The aim is the biaxial strain in the (0001) plane at which BAs (wurtzite) has an in-plane stress of 4.1 GPa, within 0.8 GPa. Runs with MACE-MPA-0 in MACE 0.3.16 are used to find it. Runs are available only at -2.4, -1.2, +1.2 and +2.4 %.

Starting at -1.2 % gives a value of -4.1 GPa. So far the value was too low. The next setting, +2.4 %, lies on the side indicated by the fact that more stretching needs more tensile stress. Its result was 7.9 GPa. By a straight line through the two latest values, the target lies at about +1.3 %. At +1.2 %, the nearest setting, the result is 4.0 GPa. This lies within the tolerance of the target, so the search ends.